The volume per atom of TiO2 (anatase) is to be brought to 11.33 Å³, with a tolerance of 0.05 Å³, by varying the isotropic strain. All values are obtained from PBEsol calculations in the unnamed code. The settings at which a calculation may be performed are restricted to 0, +0.6, +1.2, +1.8, +2.4 and +3 %.

At +1.2 %, the calculation yields 11.72 Å³. The next setting is fixed by the observation that a stretched lattice has more volume per atom. As the present value is too high, the run is made at 0 %. It gives 11.31 Å³. The result agrees with the target within the tolerance, so the search is stopped after two runs.